Among 9 crystals that contain phosphorus, one with an elastic constant C11 of 248.1 GPa, within 8.0 GPa, was sought. Each candidate was calculated in turn with PBEsol in the unnamed code. Earlier calculations had already given the formation energy of every candidate. These values are listed below.

\begin{tabular}{lr}
\hline
candidate & formation energy (eV/atom) \\
\hline
AlB2AsP2 (P3m1) & -0.10 \\
Ga3B2P5 (R3m) & -0.19 \\
K4PbP2 (R-3m) & -0.10 \\
MgCdPb2P4 (I-4) & 0.02 \\
B4PN3 (P3m1) & -0.70 \\
MgCuP (P6\_3/mmc) & -0.42 \\
In2AsP (P-4m2) & 0.07 \\
W2P3 (P-6m2) & -0.45 \\
AlGa5As5P (P3m1) & -0.33 \\
\hline
\end{tabular}

Earlier results for crystals that contain phosphorus showed that those with a higher formation energy mostly had a lower elastic constant C11. This guided the choice of candidates.

The calculation for K4PbP2, taken first, gave 27.7 GPa.

Too low, so the search moved to a lower formation energy, choosing B4PN3 at -0.70 eV/atom. It gave 507.2 GPa.

From the last two results, a linear estimate placed the target near a formation energy of -0.38 eV/atom. The candidate closest to this, MgCuP with -0.42 eV/atom, gave 198.9 GPa.

A linear estimate from the last two results pointed to a formation energy of about -0.46 eV/atom. The nearest remaining candidate was W2P3 (-0.45 eV/atom), which gave 281.8 GPa.

Across four runs, the best result was 281.8 GPa, obtained for W2P3. The results and the rule guiding the search indicated that the wanted crystal should have a formation energy between -0.45 eV/atom and -0.42 eV/atom. Since no untried candidate lay in that range, the search was ended there.